The question is which of 11 crystals that contain aluminium has a formation energy of -0.37 eV/atom, within 0.08 eV/atom. The formation energy is calculated with LDA in CP2K 2026.2, one candidate after the other.

For each candidate, the volume per atom is known from earlier calculations. The table shows these values.

```
candidate          volume per atom (Å³)
Al2CuGeS5 (P3m1)                   16.6
LaAlGa (P-6m2)                     23.2
Al2BN3 (P3m1)                       8.7
Al3GaAs2P2 (Pm)                    21.1
Al2Ga2AsN3 (Cm)                    13.1
Sc5AlN6 (P31m)                     12.3
Sc2Al2GaN5 (R3m)                   11.8
AlGa (Cmcm)                        17.6
Al2GaBSb4 (Pmm2)                   25.3
Al2CdSnO6 (P-6m2)                  11.9
AlGa2InSb3P (P1)                   27.2
```

Among crystals that contain aluminium, a larger volume per atom mostly goes with a higher formation energy. Earlier results show this, and the search uses it.

We start with Al2CdSnO6. It gives -1.81 eV/atom.

This is too low. So a crystal with a larger volume per atom is next: LaAlGa, with 23.2 Å³. It gives -0.64 eV/atom.

A linear estimate from the last two results gives a volume per atom of about 25.8 Å³. The closest remaining candidate is Al2GaBSb4, at 25.3 Å³. The result is 0.08 eV/atom.

After three runs, the search stopped without a hit. The expected range for the volume per atom is 23.2 Å³ to 25.3 Å³. This follows from the results and the rule used to pick candidates. No untried candidate is inside this range. The best result was -0.64 eV/atom, for LaAlGa.